### Screening crystals that contain gallium for a specified formation energy

Using PBEsol in SIESTA, we calculate the formation energy of 12 crystals that contain gallium one after the other until one reaches -1.24 eV/atom within 0.05 eV/atom.

Each candidate comes with a known mean atomic mass, listed here.

| candidate | structure | mean atomic mass (u) |
|---|---|---|
| Ga2InTl3C3 | P-62m | 100 |
| AlGa3PN3 | Cm | 39 |
| GaIn3Te4 | Cmmm | 116 |
| Ga2SiSe | I-42d | 62 |
| Al2Ga3Sb3AsP | Cm | 73 |
| MnGa2S4 | I-4 | 46 |
| MnGa6 | Cmcm | 68 |
| GaNi2As | Pmc2_1 | 66 |
| GaInCu2S4 | I-4 | 55 |
| Al4GaInN6 | Cm | 31 |
| GaCuO2 | R3m | 41 |
| GaN | NiAs type | 42 |

For crystals that contain gallium, previous results indicate that mean atomic mass and formation energy mostly rise together, so that a higher mean atomic mass points to a higher formation energy. This serves as a guide in the search.

We take GaNi2As first and obtain a formation energy of -0.33 eV/atom. We are above the target and move to Al4GaInN6, whose mean atomic mass of 31 u is lower. This gives -1.21 eV/atom. The result meets the target of -1.24 eV/atom, so this crystal is the one sought.